The aim is to find, among 15 crystals that contain nitrogen, one with a density of 7.5 g/cm³, within 0.3 g/cm³. Candidates are calculated one after another with MACE-MPA-0 in MACE.

The mean atomic mass is already known for every candidate:

| candidate | structure | mean atomic mass (u) |
|---|---|---|
| MgAl2N2 | R-3m | 21.26 |
| Na2LiC3N3O3 | Cm | 14.91 |
| YAlN2 | R-3m | 35.98 |
| Hf2CrCN2 | I4/mmm | 74.83 |
| AlGaAsN | R3m | 46.41 |
| Sc3Ga2N5 | Immm | 34.43 |
| Sc2InBN4 | I-4m2 | 33.95 |
| Ti2CrMo3N6 | P-31m | 43.30 |
| ZrNb2CN2 | P-3m1 | 52.84 |
| Ta2W3N5 | Cm | 98.35 |
| HfCrN | Cmmm | 81.50 |
| TaCrN2 | P-6 | 65.24 |
| In4PN3 | P-43m | 66.53 |
| Y3AlN | Pm-3m | 61.54 |
| Sc2MoN2O2 | P-6m2 | 35.12 |

In crystals that contain nitrogen, as earlier results show, the density mostly rises with the mean atomic mass: a higher mean atomic mass goes with a higher density. This guides the search.

1. The first candidate is YAlN2. Its density comes out as 5.2 g/cm³.
2. The result is below the target. A crystal with a higher mean atomic mass is next, ZrNb2CN2 at 52.84 u, and it gives 7.6 g/cm³.

This crystal meets the target, which ends the search after two runs.